## Searching crystals of space group P1 for a crystal with the density I need

The aim is to find, among 12 crystals of space group P1, a crystal whose density is 4.17 g/cm³ to within 0.10 g/cm³. Each candidate is calculated in turn with PBE using VASP. The mean atomic mass is already known for every candidate and is listed below.

| candidate | mean atomic mass (u) |
|---|---|
| BeTe | 68.31 |
| InSe | 96.90 |
| Si2Sn | 58.29 |
| Si3B5 | 17.29 |
| Ca2Al2O3 | 26.02 |
| Cd2S5 | 55.02 |
| Ti2GaS3 | 43.61 |
| Mg5CdSe6 | 58.98 |
| Ni16Si16H | 42.10 |
| SnTe | 123.16 |
| Hf7Cl | 160.61 |
| Zr2SiC2 | 46.91 |

The choice of candidates is guided by earlier results for crystals of space group P1, in which a higher mean atomic mass has mostly gone together with a higher density.

First up is Si3B5, with a result of 2.64 g/cm³. The result is too low, so a crystal whose mean atomic mass is higher comes next. That is Ti2GaS3 (43.61 u), which gives 4.18 g/cm³. Since this meets the target value 4.17 g/cm³, the search is finished.